**Al2GaInSbAs3 (Pm): adjusting pressure to obtain a required lattice parameter b**

For Al2GaInSbAs3 (Pm), the question is which pressure yields a lattice parameter b of 4.09 Å, within 0.01 Å. The answer is sought through PBEsol calculations performed with VASP. Results can be obtained at 0, 1, 2 and 3 GPa. Intermediate or additional settings are not available.

The first run, at 0 GPa, gives 4.15 Å. At this stage the result is too high. It is known that pressure usually shortens the lattice parameters. The search therefore moves to 1 GPa, where the value is 4.13 Å. From the last two runs, a linear estimate puts the target at approximately 3.0 GPa. The nearest setting that can be used is 3 GPa, which gives 4.09 Å. This meets the target within the tolerance. The search concludes after three runs.